Finding a target shear modulus among crystals of three elements

The search covers 13 crystals of three elements. Target: a shear modulus of 179 GPa, within 3 GPa. Each run is one r2SCAN calculation in VASP for one candidate. Earlier calculations give the volume per atom of each candidate:

| candidate | structure | volume per atom (Å³) |
|---|---|---|
| AlB2Sb3 | Imm2 | 21.6 |
| Pd3PtS4 | Fmmm | 18.8 |
| FeCo2Ge | Heusler | 11.6 |
| Zr2CN | Pmmm | 12.6 |
| CaCd3F8 | Pm-3m | 13.2 |
| Cd6Se5S | R3 | 28.3 |
| Al4SbAs3 | Pmm2 | 24.4 |
| Al2PN | Pmc2_1 | 14.7 |
| Sc3GaO | Pm-3m | 16.4 |
| LuNiBi | half-Heusler | 21.5 |
| ZrPdSi | Pnma | 16.4 |
| SiGe2Pb | P-4m2 | 26.0 |
| Sc3InC | Pm-3m | 18.8 |

Earlier results for crystals of three elements give a useful rule. A larger volume per atom mostly comes with a lower shear modulus. So the volume per atom guides the choice. We start with Al4SbAs3. The result is 41 GPa. The result is below the target. Next: a crystal with a smaller volume per atom, namely Zr2CN (12.6 Å³). Result: 180 GPa. This crystal meets the target of 179 GPa. The search ends after two runs.